Calculations with MACE-MPA-0 (MACE 0.3.16) were used to establish which strain along [010] under uniaxial stress brings the density of HfTa2NbO8 (Imm2) to 8.63 g/cm³, with a tolerance of 0.01 g/cm³. Only the settings -3, -2, -1 and 0 % were accessible in the calculations.

The first run, at 0 %, gives 8.58 g/cm³. It is known that stretching a crystal usually lowers its density. With the current value too low, −1 % is chosen next and yields 8.61 g/cm³. From a straight line through the two most recent results, the target should be met at roughly −1.7 %. At −2 %, the nearest available setting, the result is 8.64 g/cm³. Since this is within the tolerance, no further runs are needed, and the search is complete after three runs.

All runs described above are listed below in the order in which they were made.

```
strain (%),density (g/cm³)
0,8.58
-1,8.61
-2,8.64
```